Goal: among 9 crystals that contain zinc, one with a band gap of 0.62 eV, within 0.10 eV. Candidates run one by one with BLYP+D3 in SIESTA. Earlier calculations give the formation energy of each candidate:

| candidate | structure | formation energy (eV/atom) |
|---|---|---|
| Mg3ZnS2O2 | Cmmm | -1.8079 |
| Zn6Cd2TeSeS6 | Pm | -0.8475 |
| Mg3ZnO4 | Cmmm | -2.7438 |
| CaZn2CdO4 | Amm2 | -2.0068 |
| Cu2ZnSnSe4 | I-4 | -0.4055 |
| Mg3ZnS4 | Cmmm | -1.5300 |
| ZnCdCl4 | C2/m | -1.4713 |
| Zn2PBr | R3m | -0.5332 |
| Zn5TeC2 | P-62m | 0.2622 |

Among crystals that contain zinc, a higher formation energy has mostly gone with a smaller band gap in earlier results. The choice follows this.

Start with Zn2PBr. Its band gap is 0.00 eV.

The value lies below the target, and a candidate with a lower formation energy is taken: Zn6Cd2TeSeS6 (-0.8475 eV/atom), which gives 0.63 eV.

This crystal lies within tolerance of the target, and the search is complete.